Here we search 14 crystals that contain tin for one whose elastic constant C13 comes to 80.7 GPa within 2.0 GPa. Calculations with MACE-MPA-0 in MACE 0.3.16 are run for one candidate at a time.

Earlier calculations already give the mean nearest-neighbour distance of each candidate, as listed in the following table.

```
candidate,mean nearest-neighbour distance (Å)
Ba3HfSn2O9 (P4/mmm),2.264
Ge3Sn3N8 (R-3m),1.998
Ge2SnC (R3m),2.159
Ge2Sn5Pb3 (R3m),2.802
BaCaSn2O6 (P4/mmm),2.219
Zr2HfSnSe8 (I-4),2.653
ZrHfSnPb3O9 (P3m1),2.139
Mg4Si3SnN8 (P3m1),1.846
FeNiSn2 (P6/mmm),2.650
YMn6Si2Ge2Sn2 (P6/mmm),2.596
Cu3AgPd2Sn2 (R3m),2.668
ZnGa2SnO6 (P-6m2),2.010
HfGe2SnO8 (I-4m2),1.826
Si2GeSn2 (R3m),2.531
```

Earlier results for crystals that contain tin show that those with a larger mean nearest-neighbour distance mostly have a lower elastic constant C13. We used this to guide our choice of candidates.

We begin the search with Cu3AgPd2Sn2 and obtain an elastic constant C13 of 76.4 GPa. That is too low. The next candidate should have a smaller mean nearest-neighbour distance, so we choose FeNiSn2, with 2.650 Å, and obtain 53.7 GPa. The result for FeNiSn2 does not fit the rule of thumb, since it lies further from the target than before. More than the mean nearest-neighbour distance must play a part, so we keep searching. Since we are below the target, we look for a smaller mean nearest-neighbour distance. For Ba3HfSn2O9 it is 2.264 Å, and the result is 80.8 GPa. That matches the target of 80.7 GPa, and so this crystal is the one sought. The search took three runs in total.